For MgZnGe2O6 (R3), the strain along [11-20] under uniaxial stress is varied until the mean nearest-neighbour distance reaches 1.8781 Å within 0.0003 Å. All runs use rigid-ion Morse in LAMMPS. The set of permitted settings is limited to -2.4, -1.2, 0, +1.2 and +2.4 %.

At +1.2 %, the first run yields 1.8771 Å.

The current value is too low. Since stretching a crystal usually moves its atoms apart, the next run uses +2.4 %, which gives 1.8779 Å. This value is close enough to the target, and the search stops here.